## Targeting a given band gap within crystals that contain tin

Target: a band gap of 1.724 eV within 0.070 eV, among 10 crystals that contain tin. Each candidate was calculated individually with PBE using SIESTA.

The formation energy of each candidate, taken from earlier calculations, is listed below.

| candidate | structure | formation energy (eV/atom) |
|---|---|---|
| Si2SnSe6 | C2 | -0.31 |
| SiSnSe4 | Cmmm | -0.09 |
| Ba2TiSnO6 | Amm2 | -2.70 |
| Sr3ZrSn2O9 | Cmmm | -2.66 |
| NiCuAg2Au4Sn4 | C2/m | -0.03 |
| InAuSn | P3m1 | -0.07 |
| Li7Sn2 | Cmmm | -0.38 |
| In3CuAu2PdSn | Pmm2 | -0.19 |
| Si5GeSn2 | Pm | 0.10 |
| TiSnP2N6 | Imm2 | -0.48 |

The choice of candidates relied on earlier results for crystals that contain tin, in which the band gap is mostly smaller where the formation energy is higher. First, SiSnSe4 was calculated. The result is 0.000 eV. The result is too low. The next candidate, Ba2TiSnO6, has a lower formation energy (-2.70 eV/atom) and gives 1.688 eV. This crystal meets the criterion, and the search stops here.